For SiC (R3m), the aim is a transverse strain of 0.099 %, within 0.020 %, by adjusting the strain along [1-100] under uniaxial stress. Each run is calculated with PBE in Quantum ESPRESSO. Runs could be performed at -1.5, -0.75, +0.75 and +1.5 % and at no other settings.

Starting at +1.5 %, the result is −0.206 %. The result is too low, and because a crystal that is stretched in one direction usually shrinks across it, the search moves to −0.75 %, where the value is 0.110 %. The result meets the target of 0.099 % within the tolerance, so the search stops here.